### Finding the strain along [0001] under uniaxial stress that gives GeSnTeSe (R3m) a chosen density

The question here is at which strain along [0001] under uniaxial stress the density of GeSnTeSe (R3m) reaches 5.75 g/cm³, to within 0.01 g/cm³. We answer it with PBE calculations in the unnamed code. We can run calculations at 0, +1, +2 and +3 % and at no other settings.

A first calculation at 0 % yields 5.82 g/cm³. As stretching a crystal usually lowers its density, and the result so far is too high, +2 % is tried next. It yields 5.75 g/cm³. The result lies within the tolerance, which ends the search after two runs.